Which of 14 crystals of space group P4/mmm that contain carbon reaches a transverse speed of sound of 4.95 km/s, to within 0.07 km/s? Candidates are calculated in turn with PBEsol in VASP 6.6.1.

Known values of mean atomic mass for the candidates are as follows.

```
candidate  mean atomic mass (u)
HfTaCN                    96.36
TaWC2                     97.20
TiMoC2                    41.96
Ta3NbC4                   85.47
HfMoC2                    74.62
TiNbCN                    41.70
ZrNbC2                    52.04
Zr2BC                     51.32
ZrTiCN                    41.28
ZrMoC2                    52.80
HfTaC2                    95.87
ZrSiC2                    35.83
HfVCN                     63.86
TiMoCN                    42.46
```

Within crystals of space group P4/mmm that contain carbon, those with a higher mean atomic mass have mostly shown a lower transverse speed of sound in earlier results, and the selection follows this rule.

For ZrTiCN, the first candidate, the result is 5.49 km/s.

With the result above the target, the search moves to a higher mean atomic mass and takes HfVCN (63.86 u), which gives 4.32 km/s.

A straight line through the last two results puts the target at a mean atomic mass of about 51.70 u. Of the remaining candidates, ZrNbC2 comes nearest with 52.04 u and gives 5.21 km/s.

A linear estimate from the last two results places the target near a mean atomic mass of 55.49 u. The closest remaining candidate is ZrMoC2 (52.80 u), which yields 4.94 km/s.

This is the crystal that matches 4.95 km/s, found after four runs.